Exercise: which of 12 crystals of space group Pm that contain phosphorus has a formation energy of -0.30 eV/atom, within 0.01 eV/atom? The formation energy is calculated with PET-MAD-S 1.6 in UPET 0.3.1, one candidate at a time.

The candidates, with their known mean atomic mass:

```
candidate,mean atomic mass (u)
AlGa3In4PN7,51.5
Al2GaIn3As4P2,69.1
Al2In2SbAsP2,67.8
Cu4BiAs2PS4,64.4
Ga4Sb2AsP,78.5
GaIn3SbP3,78.6
In4Sb2AsP,101.1
AlGa2BP4,37.6
Al4Sb2AsP,57.2
AlGa7As5P3,61.4
Al3GaSb2AsP,62.5
Al7GaP8,31.6
```

Earlier results for crystals of space group Pm that contain phosphorus show that a higher mean atomic mass mostly goes with a higher formation energy. This guides the choice.

First, Al3GaSb2AsP. Its formation energy comes out as -0.39 eV/atom. Since the value is too low, Ga4Sb2AsP follows, its mean atomic mass being higher at 78.5 u. It yields -0.32 eV/atom. A linear estimate places the target at about 83.1 u in mean atomic mass. Of the remaining crystals, GaIn3SbP3 (78.6 u) is nearest. Result: -0.29 eV/atom. This crystal meets the tolerance and ends the search.